## Selecting one of the crystals of two elements by its cohesive energy

This search goes through 11 crystals of two elements to find a cohesive energy of 3.79 eV/atom within 0.10 eV/atom. The calculations use RPA@HF in VASP, one candidate at a time. Structure relaxation had been done separately with AFQMC. The candidates and their known mean atomic masses are listed below.

\begin{tabular}{lr}
\hline
candidate & mean atomic mass (u) \\
\hline
SrO (rock salt) & 52 \\
K2O (antifluorite) & 31 \\
CdF2 (fluorite) & 50 \\
BN (zinc blende) & 12 \\
MgS (zinc blende) & 28 \\
PbTe (rock salt) & 167 \\
PbF2 (fluorite) & 82 \\
InP (zinc blende) & 73 \\
BeO (zinc blende) & 13 \\
ZnTe (zinc blende) & 96 \\
CaF2 (fluorite) & 26 \\
\hline
\end{tabular}

Among crystals of two elements, a higher mean atomic mass mostly goes with a lower cohesive energy. This is known from earlier results. We use it to choose the next candidate.

For K2O, the first candidate, the cohesive energy is 2.37 eV/atom. This result is too low, so the next candidate should have a lower mean atomic mass. It is BN, with a mean atomic mass of 12 u, and gives 6.46 eV/atom. From a straight line through the last two results, the target lies at a mean atomic mass of about 24 u. The next candidate is CaF2, with 26 u. Its result is 5.24 eV/atom. Since the value is too high, MgS is taken next for its higher mean atomic mass of 28 u. The result is 3.78 eV/atom. This crystal is the one that was sought. Its value matches the target of 3.79 eV/atom within the tolerance.